At which strain along [010] under uniaxial stress does the transverse strain of Si3SnO8 (C2/m) come to −0.6 %, within 0.1 %? Calculations with PET-OMat-S in UPET give the answer. Results can be looked up for the settings -2, -1, +1 and +2 %, but not for any intermediate setting.

Starting at −1 %, we obtain 0.3 %. We know that a crystal that is stretched in one direction usually shrinks across it. With the value too high, the next run uses +1 % and gives −0.3 %.

From a linear estimate based on the last two runs, the target should lie at about +2.0 %. Running at +2 %, the closest available setting, gives −0.6 %. That is close enough to the target of −0.6 %, and the search ends after three runs.